Which of 11 crystals that contain vanadium has a longitudinal speed of sound of 8.87 km/s, within 0.10 km/s? To answer this, we calculate the longitudinal speed of sound with MACE-MPA-0 in MACE, one candidate at a time.

The following table lists the candidates together with their mean atomic mass, which is already known.

\begin{tabular}{lrr}
\hline
candidate & structure & mean atomic mass (u) \\
\hline
HfV2NiSi4 & Pm & 56.43 \\
V6FeGe & Pm-3 & 54.27 \\
TaVO4 & Pmn2\_1 & 49.31 \\
VWC2 & R3m & 64.70 \\
TiVC & P3m1 & 36.94 \\
Zr2HfVN4 & Cmmm & 58.49 \\
VCu3 & P6\_3/mmc & 60.40 \\
Ti3VSi4Ge4 & Imm2 & 49.78 \\
ZrTaVSi6 & P2 & 54.63 \\
NbVC2 & P4/mmm & 41.97 \\
Ti4V4CN7 & Amm2 & 31.58 \\
\hline
\end{tabular}

The choice is guided by earlier results for crystals that contain vanadium. In these, a higher mean atomic mass mostly comes with a lower longitudinal speed of sound. Our first choice is TaVO4, and its longitudinal speed of sound turns out to be 5.76 km/s. Below the target: a lower mean atomic mass is needed, and Ti4V4CN7, at 31.58 u, gives 8.84 km/s. Since the result lies within the tolerance of the target, this is the crystal we were searching for.